This entry searches 8 crystals of space group Pm for one whose formation energy is -3.287 eV/atom to within 0.020 eV/atom. Candidates are calculated one after another with LDA, using VASP. For each candidate the volume per atom is already known from earlier calculations, and these values are collected in the following table.

```
candidate     volume per atom (Å³)
Al2InBP4                      18.7
Ni2PtRuGe4                    13.9
Al2InBAs4                     21.0
Ni2Pt2Si3Ge                   13.5
Mg2Sc2AlGaO8                  10.7
Ni5AgSn2                      12.9
TiNi2PtSi4                    13.3
Al2InBSb4                     26.7
```

Among crystals of space group Pm, a larger volume per atom has generally gone together with a higher formation energy in earlier results, which helps to decide which candidate to try. The first candidate is Ni2PtRuGe4, with a calculated formation energy of -0.397 eV/atom. To bring the result down, a crystal with a smaller volume per atom is needed, and Mg2Sc2AlGaO8, with a volume per atom of 10.7 Å³, gives -3.298 eV/atom. The value is close enough to the target of -3.287 eV/atom, so the search ends with this crystal.